A target band gap among crystals that contain barium

The task was to identify, among 11 crystals that contain barium, a crystal with a band gap of 0.843 eV ± 0.200 eV. I calculated candidates one by one using HSE06 in VASP. Structural relaxation was done separately, with PBE, before these runs. The candidates and their known mean atomic mass are as follows.

```
candidate     structure  mean atomic mass (u)
BaSrHf2O6         Fm-3m                 67.79
BaSbCl               Cc                 98.18
Ba2Te3           I4_1md                131.49
BaSrZr2O6        P4/mmm                 50.34
BaZr2TiPb2O9       P3m1                 61.74
Ba2NaLiH6         Fm-3m                 31.06
BaTiSnPbO6           Pm                 60.71
Ba2Sr2TeSe3        P4mm                101.80
BaTi3Pb2O9         P3m1                 55.95
Ba2ScNbO6         Fm-3m                 50.85
BaSr3S4           Pm-3m                 66.05
```

To choose among the candidates, I rely on earlier results for crystals that contain barium, which show that those with a higher mean atomic mass mostly have a smaller band gap. I began with BaTi3Pb2O9, whose band gap I calculated as 3.829 eV. The result is above the target. Next came Ba2Sr2TeSe3, with a higher mean atomic mass of 101.80 u, which gave 2.716 eV. To bring the value down, I picked Ba2Te3, with a higher mean atomic mass (131.49 u), and got 0.754 eV. With this result inside the tolerance, I have found the crystal, after three runs.